# How I found the biaxial strain in the (001) plane for a chosen volume per atom in TiTaVSi6 (P2)

Here the goal is a volume per atom of 13.046 Å³ for TiTaVSi6 (P2), to within 0.030 Å³, by adjusting the biaxial strain in the (001) plane. I did the calculations with AM05 in VASP. For this I'm restricted to runs at -3, -2, -1 and 0 %.

I started at 0 % and got 13.460 Å³. The current value is too high. I went to −1 % because stretching a crystal usually gives it more volume, and that run returned 13.242 Å³. Linearly, the last two runs point to about −1.9 %. I used −2 %, the nearest available setting, which comes out at 13.031 Å³. That meets the target within the tolerance, after three runs.